The question for this entry: at which biaxial strain in the (001) plane does the mean nearest-neighbour distance of Cs2AuF4 (I4/mmm) reach 2.446 Å, within 0.001 Å? We answer it with MACE-MPA-0 calculations in MACE 0.3.16. Runs are possible only at 0, +1, +2 and +3 %.

The first run, at 0 %, gives 2.456 Å.

With the first run at an end of the range and its value too high, there is just one side left to search. Next in line is +1 %, giving 2.450 Å.

A straight line through the last two runs reaches the target at about +1.7 %. The nearest setting we can use is +2 %, and it gives 2.446 Å.

This is close enough to the target of 2.446 Å, and the search stops after three runs.

The table below collects every run mentioned so far, kept in the order it was carried out.

<table>
<tr><th>strain (%)</th><th>mean nearest-neighbour distance (Å)</th></tr>
<tr><td>0</td><td>2.456</td></tr>
<tr><td>1</td><td>2.450</td></tr>
<tr><td>2</td><td>2.446</td></tr>
</table>